## Looking through films that contain sulfur for the electron affinity we are after

Among 12 films that contain sulfur, which one has an electron affinity close to 3.978 eV? We accept anything within 0.100 eV. Each run is an r2SCAN calculation in VASP 6.6.1. One point on the geometry. The structures come from an earlier relaxation with PBEsol.

Here is the band gap of each candidate. We know these from earlier calculations.

\begin{tabular}{lrrr}
\hline
candidate & crystal structure & film & band gap (eV) \\
\hline
ZrTiS4(010) & P2\_1/m & 3.7 Å & 1.662 \\
BaCSNCl(010) & P2\_1/m & 4.6 Å & 4.608 \\
CdS(110) & rock salt & 17.2 Å & 0.325 \\
Ag2GeS3(100) & Cmc2\_1 & 11.7 Å & 1.440 \\
NaYSO(11-20) & P3m1 & 8.5 Å & 3.332 \\
Pb3Te2S(100) & I4/mmm & 8.9 Å & 0.920 \\
SnS(010) & Pnma & 8.0 Å & 1.328 \\
CdHgSeS(11-20) & R3m & 8.5 Å & 1.350 \\
Sn2TeS(010) & Cm & 4.3 Å & 1.375 \\
CoSbS(100) & Pmn2\_1 & 3.6 Å & 0.323 \\
CdPbSeS(11-20) & R3m & 8.0 Å & 1.889 \\
ZrHfSO3(010) & – & 10 Å, S at the surface & 2.700 \\
\hline
\end{tabular}

We can lean on earlier results for films that contain sulfur. In those, the electron affinity is mostly smaller where the band gap is larger. So we pick candidates with that in mind.

We start with Sn2TeS(010). The result is 3.600 eV.

The result is too low, so the next band gap should be smaller. Pb3Te2S(100) has 0.920 eV. It gives 3.917 eV.

That result falls inside the tolerance. The search ends here with this crystal, after two runs.